Goal: the share of Sb replaced by As at which the volume per atom of InSb (zinc blende) reaches 36.69 Å³, within 0.30 Å³. Calculations use PET-OMat-S in UPET. The available settings are 0, 25, 50, 75 and 100 %. No others can be run.

First setting 50 %. The value comes out as 33.03 Å³. This is too low. One run does not show which way to go, so a second run is made at 25 %. It gives 34.74 Å³.

Right direction, too short a step. Next: 0 %. Result: 36.48 Å³. This is close enough. The search is complete after three runs.